The aim was to find which of 13 crystals that contain oxygen had a mean nearest-neighbour distance of 2.00 Å, within 0.02 Å. The mean nearest-neighbour distance was calculated with r2SCAN in VASP for one candidate at a time.

The mean atomic mass of each candidate was already known and is listed in the following table.

| candidate | mean atomic mass (u) |
|---|---|
| Sr3HfTaNbO9 (Amm2) | 57.28 |
| VPb2O4 (I4/mmm) | 75.62 |
| ZrTi2Ge3O9 (P4/mmm) | 36.59 |
| MgIn2GeO6 (P-6m2) | 42.26 |
| BaSr2Hf4PbO12 (I4/mmm) | 71.29 |
| BaCaHf2O6 (P4/mmm) | 63.04 |
| LaY5Ta2O14 (C2/m) | 53.15 |
| Ti3GeO8 (P312) | 28.69 |
| Zr2SnPb3O9 (Cmmm) | 71.12 |
| K3TaNb2O9 (Cm) | 41.87 |
| GeCO4 (F-43m) | 24.77 |
| Ge2N2O (Imm2) | 37.85 |
| KNbO3 (R3m) | 36.00 |

Among crystals that contain oxygen, a higher mean atomic mass had been found mostly to go with a larger mean nearest-neighbour distance in earlier results. The search made use of this trend. The search began with Zr2SnPb3O9, which gave a mean nearest-neighbour distance of 2.18 Å. Being too high, the result led to the choice of Sr3HfTaNbO9, a crystal with a lower mean atomic mass of 57.28 u, which yielded 2.18 Å. As the value exceeded the target, the next candidate was K3TaNb2O9, whose mean atomic mass was lower at 41.87 u. The result was 2.10 Å. The value lay above the target, so the search moved to a lower mean atomic mass. For KNbO3, with 36.00 u, the calculation gave 2.07 Å. To lower the result, a candidate with a lower mean atomic mass was selected, namely Ti3GeO8 (28.69 u). It gave 1.78 Å. The search, which comprised five runs in total, did not produce the wanted crystal. Its guiding rule and the results obtained up to that point required a mean atomic mass from 28.69 u to 36.00 u, and no remaining candidate met this condition. The nearest result, 2.07 Å, belonged to KNbO3.